This section describes a search over 10 crystals that contain niobium. The target is a density of states near the Fermi level of 0.73 states/eV per atom, with a tolerance of 0.04 states/eV per atom, and each density of states near the Fermi level is computed with TM in VASP 6.6.1, one candidate at a time. The table below gives the volume per atom for each candidate, taken from earlier calculations.

| candidate | volume per atom (Å³) |
|---|---|
| Nb4Al3 (P6/mmm) | 16.6 |
| TiNbSi4 (Amm2) | 14.2 |
| TiNbN2 (Pmm2) | 10.3 |
| NbAlCo2 (Heusler) | 12.9 |
| NbPtMo2 (P4/mmm) | 15.9 |
| NbPtRh2 (P4/mmm) | 14.7 |
| NbVN2 (Pmm2) | 9.7 |
| Ta2NbVN4 (Pmm2) | 10.3 |
| NbCu2Pt (P4/mmm) | 14.1 |
| NbPd2 (I4/mmm) | 15.7 |

Among crystals that contain niobium, a larger volume per atom mostly goes with a higher density of states near the Fermi level, according to earlier results. This guided which candidate to try next. We start with NbAlCo2, which gives 0.24 states/eV per atom. Since the value is too low, the next choice is NbPtMo2, with a larger volume per atom of 15.9 Å³. Its result is 1.01 states/eV per atom. The next candidate is chosen with a straight line through the last two results, which meets the target at a volume per atom of about 14.8 Å³. This is closest to NbPtRh2 (14.7 Å³), which gives 0.67 states/eV per atom. To bring the value up, we take NbPd2, which has a larger volume per atom (15.7 Å³). This gives 0.72 states/eV per atom. This crystal therefore meets the requirement, which completes the search after four runs.